The task is to find, among 13 crystals that contain magnesium, one with a longitudinal speed of sound of 3.44 km/s ± 0.10 km/s. Candidates are calculated one by one with PET-OMat-S in UPET.

Earlier calculations give the mean nearest-neighbour distance for each candidate. They are listed below.

| candidate | mean nearest-neighbour distance (Å) |
|---|---|
| Mg2Zn2SeS3 (P3m1) | 2.41 |
| MgTi4CoO8 (F-43m) | 2.00 |
| YMgInAu (F-43m) | 3.07 |
| Mg4TeSe3 (P-43m) | 2.64 |
| MgSiN2 (P3m1) | 1.80 |
| GdMgCo4 (F-43m) | 2.62 |
| MgOsO3 (R-3) | 2.00 |
| Mg3SeS2 (I-4m2) | 2.49 |
| Y4MgScRu2 (R-3m) | 3.05 |
| Mg3Zn2Hg3Se8 (Cmm2) | 2.56 |
| MgZnCd2Te3S (P1) | 2.57 |
| Mg2Zn2TeSe3 (Fmm2) | 2.55 |
| BaCaMg4P4 (P2/m) | 2.70 |

In crystals that contain magnesium, mean nearest-neighbour distance and longitudinal speed of sound mostly move in opposite directions, according to earlier results. So a larger mean nearest-neighbour distance points to a lower longitudinal speed of sound. This guides the choice. First comes Mg3Zn2Hg3Se8, with a longitudinal speed of sound of 3.58 km/s. The value is too high. So the next pick is GdMgCo4, whose mean nearest-neighbour distance is larger, at 2.62 Å. It gives 4.32 km/s. This is a step away from the target, contrary to the rule of thumb. The mean nearest-neighbour distance of GdMgCo4 did not predict it well. The search continues. The next candidate is Mg4TeSe3, selected for its larger mean nearest-neighbour distance of 2.64 Å, since the previous value was too high. Its result is 4.26 km/s. This is above the target. A candidate with a larger mean nearest-neighbour distance is needed, and BaCaMg4P4 (2.70 Å) is chosen. It gives 6.06 km/s. The result for BaCaMg4P4 moved away from the target, against the rule of thumb. So the mean nearest-neighbour distance is not all that counts. The search goes on. To bring the value down, I chose YMgInAu, with a larger mean nearest-neighbour distance of 3.07 Å, and it gave 3.38 km/s. This is the crystal sought. The search took five runs.